Our goal was a volume per atom of 15.2 Å³, within 0.1 Å³, for CaC2 (I4/mmm). The question was which biaxial strain in the (110) plane gave this, and we found out by calculation with PBEsol in VASP 6.6.1. We could only run calculations at -3.6, -2.4, -1.2 and 0 %, so we limited the search to these settings.

The first run, at 0 %, gave 15.5 Å³. We were too high at this stage. Since stretching a crystal usually gives it more volume, we moved to -2.4 %, on the side that should correct this. That run gave 14.9 Å³. Using a linear estimate from the last two runs, we expected the target at about -1.2 %. The run at -1.2 %, the nearest available setting, gave 15.2 Å³. That was close enough, and the search ended here.